Our target is an effective electron mass of 2.1 mₑ, within 0.1 mₑ, among 12 crystals that contain aluminium. Candidates are calculated one at a time with PBEsol in SIESTA.

The following table collects the band gap for each candidate, as obtained in earlier calculations.

```
candidate           band gap (eV)
ScAl4GaN6 (P3m1)              2.7
Li2AlGaO4 (C222_1)            3.8
MgAl4PbO8 (F-43m)             1.8
ScAlO3 (C2/c)                 4.0
Al2InSbAs2 (Imm2)             0.5
TaAlPb2O6 (Fm-3m)             2.6
ScAlO3 (R-3c)                 4.0
La2AlBO6 (P4/mmm)             2.9
ScAl2GaIn2N6 (Cm)             1.7
ScAl3N4 (C2/m)                2.1
YAl2InO6 (Imm2)               2.2
Sc2AlInO6 (Cm)                3.5
```

In earlier results for crystals that contain aluminium, candidates with a larger band gap mostly also had a larger effective electron mass, so we let the band gap steer the search.

For TaAlPb2O6, the first candidate, we obtain 0.3 mₑ. Being below the target, this calls for a candidate with a larger band gap. ScAlO3 (C2/c), at 4.0 eV, gives 2.1 mₑ. This is within the tolerance of the target value, so this crystal is the one we were looking for, found after two runs.